To find which of 11 crystals that contain tellurium has a minimum direct gap of 0.681 eV, within 0.050 eV, we run rev-vdW-DF2 calculations in Quantum ESPRESSO on one candidate at a time.

Each candidate's mean atomic mass is already available:

```
candidate          mean atomic mass (u)
YGe2SbTe5 (P3m1)                  110.4
ScGeBi3Te7 (P3m1)                 136.5
IrTe6I3 (R-3c)                    133.9
MoTeSe (P6_3mc)                   100.8
HfGeTe4 (Cmc2_1)                  126.9
BeTe (P-3m1)                       68.3
W2TeS3 (P3m1)                      98.6
Zn2PbTe3 (P3m1)                   120.1
WMoTe3Se (P2_1/m)                 123.6
AgBiTeCl2 (Cmcm)                  103.1
SnPbTeSe (R3m)                    133.1
```

For crystals that contain tellurium, earlier results suggest that the minimum direct gap is mostly smaller when the mean atomic mass is higher. We let this guide the search.

1. Candidate one is Zn2PbTe3, and its minimum direct gap is 1.250 eV.
2. The result is above the target, so we move to a higher mean atomic mass. The crystal ScGeBi3Te7, at 136.5 u, gives 0.700 eV.

This is the crystal we were looking for.